### Crystals of space group C2/m screened for a given band gap

Sought is a crystal among 13 crystals of space group C2/m whose band gap is 2.28 eV (within 0.10 eV). Candidates are calculated one after the other with r2SCAN+rVV10, using VASP. The calculations were done on structures that had previously been relaxed with PBE+D3(BJ).

Known values of mean atomic mass for all candidates are given in the following table.

```
candidate	mean atomic mass (u)
AlAuCl4	61
AsP2	46
GeSnF8	34
HfSn2Se6	99
ZrTiTe4	108
Zn3Bi2S2Cl8	64
BiSbTeSe2	123
VCl2	41
HfPtTe4	147
Hg3Bi2S2Cl8	91
Pt3Se4S2	107
GeSn2Se6	87
Cd3Bi2S2Cl8	74
```

Earlier results for crystals of space group C2/m show that those with a higher mean atomic mass mostly have a smaller band gap. This was used to guide the choice of candidates.

A first calculation for HfPtTe4 yields 0.00 eV.

The result is below the target. HfSn2Se6, whose mean atomic mass is lower (99 u), is calculated next, and 0.30 eV is obtained.

Too low a value is found, so the search moves to a lower mean atomic mass. For AlAuCl4, with 61 u, 1.80 eV is obtained.

The linear estimate from the last two results is a mean atomic mass of about 49 u. The remaining candidate nearest to that is AsP2, at 46 u, and it gave 0.00 eV.

The result for AsP2 moved away from the target, against the rule of thumb, so the mean atomic mass is not all that counts. The search is continued. With the result below the target, GeSnF8 is calculated next, as its mean atomic mass of 34 u is lower. This yields 4.20 eV.

Following a straight line through the last two results, a mean atomic mass of about 39 u should fit. VCl2, with 41 u, is the nearest remaining and gives 2.31 eV.

This crystal matches the target of 2.28 eV within the tolerance and is taken as the result of the search.